Objective: find the pressure at which the mean nearest-neighbour distance of Th5Sb3 (P6_3/mcm) reaches 3.0881 Å, within 0.0030 Å. Method: PBEsol calculations in the unnamed plane-wave code. Only the settings 0, 2, 4 and 8 GPa can be run.

The first run, at 2 GPa, gives 3.1387 Å.

The current value is too high. Since pressure usually brings the atoms closer together, the next run uses 8 GPa. It gives 3.0890 Å.

This is within tolerance of the target, and the search ends.